The task is to find the pressure at which Mg (hcp) has a density of 1.90 g/cm³, within 0.01 g/cm³. I use PBE calculations in the unnamed plane-wave code for it. The available runs cover 0, 0.7, 3 and 5 GPa, with nothing in between.

At 5 GPa, the first run comes out at 1.96 g/cm³.

So far the value comes out too high. I choose 3 GPa next because pressure raises the density, and it gives 1.89 g/cm³.

This meets the target 1.90 g/cm³ within the tolerance, so no further runs are needed.

Interpolating between the results, I estimate exactly 1.90 g/cm³ at about 3.286 GPa.